This entry records the search for the biaxial strain in the (001) plane at which the volume per atom of Si3Ge4C (Cm) reaches 18.145 Å³, within 0.040 Å³. Each run is a PBEsol calculation performed in GPAW 26.7.0. Calculations are available only at the following settings: -3.6, -2.4, -1.2 and 0 %.

The first run, at 0 %, gives 18.677 Å³. So far the result is too high. It is known that stretching a crystal usually gives it more volume. The search therefore moves to −1.2 %, which yields 18.403 Å³. A linear estimate based on the last two results places the target near −2.3 %. The closest setting that can be used is −2.4 %, and it yields 18.131 Å³. The result is within the tolerance, so no further run is needed. In total, three runs were made.

The following table records every run discussed here, in the sequence of execution.

```
strain (%)  volume per atom (Å³)
0                         18.677
−1.2                      18.403
−2.4                      18.131
```